Matching a required minimum direct gap within a set of crystals of three elements

The search covers 12 crystals of three elements and stops at one whose minimum direct gap is 3.4 eV, within 0.1 eV. Calculations use PBE+D3 in CP2K 2026.2, one candidate per run. Before these calculations, all structures had been relaxed with PBEsol.

Each candidate's mean atomic mass is available in advance and appears in the table below.

```
candidate,structure,mean atomic mass (u)
Al2SiO5,C2/c,20.26
Si3SnO8,Immm,27.58
Al2InN3,P3m1,35.13
Ca4As2O,I4/mmm,46.59
LaAlO3,Imma,42.78
SiGe3O8,R-3,31.16
Li2GeO3,Cmc2_1,22.42
Si3GeO8,R3m,23.74
GaAl3N4,P-43m,25.84
Ge2SiN4,P2_1/m,32.77
Cd2SnO4,Pbam,58.22
LaAlO3,R-3c,42.78
```

Earlier results for crystals of three elements show that those with a higher mean atomic mass mostly have a smaller minimum direct gap. The search uses this to choose the next candidate. First calculated is SiGe3O8. Its minimum direct gap comes out as 1.5 eV. With the value too low, Al2SiO5 follows, with a lower mean atomic mass of 20.26 u. It yields 5.8 eV. The linear estimate from the last two results is a mean atomic mass of about 26.34 u. The closest remaining candidate is GaAl3N4, with 25.84 u. It gives 3.5 eV. With this value inside the tolerance, the crystal is the one sought, and the workflow finishes after three runs.